The target was a volume per atom of 21.91 Å³, within 0.04 Å³, for ZnCu2GeSe4 (I-42m), to be reached by choosing the biaxial strain in the (001) plane. The calculations were done with HSE06 in the unnamed plane-wave code. The calculations could be set up only at the following settings: -2, -1, 0, +1 and +2 %.

The first calculation was done at 0 % and gave 22.11 Å³.

At this point the result was too high. It is known that stretching a crystal usually gives it more volume, so the search moved to −1 %. This gave 21.93 Å³. This met the target within the tolerance. In all, two runs were made.